**Search over biaxial strain in the (0001) plane for a target strain normal to the plane in GaBAsN (P-6m2)**

Sought here is the biaxial strain in the (0001) plane at which GaBAsN (P-6m2) attains a strain normal to the plane of 0.089 %, within 0.010 %, as calculated with r2SCAN+D3(BJ) in VASP 6.6.1. Runs are restricted to -1, -0.5, +0.5 and +1 %, and no intermediate settings can be computed.

A first run at +0.5 % results in -0.014 %.

It is known that a crystal that is stretched in a plane usually gets thinner across it. As the current value is too low, the next setting is -0.5 %, and it gives 0.087 %.

After two runs, the setting -0.5 % gives 0.087 %, which meets the target.